Target: a density of states near the Fermi level of 0.376 states/eV per atom, within 0.008 states/eV per atom, among 12 crystals of space group P-3m1 that contain silver. Each candidate is calculated separately with r2SCAN in VASP. The volume per atom of each candidate, known from earlier calculations, is listed below.

| candidate | volume per atom (Å³) |
|---|---|
| Cu4AgS4 | 16.824 |
| InAg3 | 18.925 |
| AgPtBi2 | 24.572 |
| Ag2Sn3 | 24.380 |
| GaTlAg2O4 | 13.983 |
| Cu2Ag | 13.619 |
| Ag2Bi3 | 27.514 |
| Al3Ag2 | 17.596 |
| CoAgSn2 | 19.627 |
| MgAl2AgAu2 | 16.745 |
| In3Ag2 | 22.934 |
| Ag2Pb3 | 26.710 |

The selection uses a trend seen in earlier results for crystals of space group P-3m1 that contain silver: a larger volume per atom mostly comes with a higher density of states near the Fermi level.

1. Run 1: Cu4AgS4, density of states near the Fermi level 0.239 states/eV per atom.
2. Below target, so the next choice is In3Ag2, with a larger volume per atom of 22.934 Å³. It yields 0.374 states/eV per atom.

This is within the tolerance of the target, so this crystal is the one sought.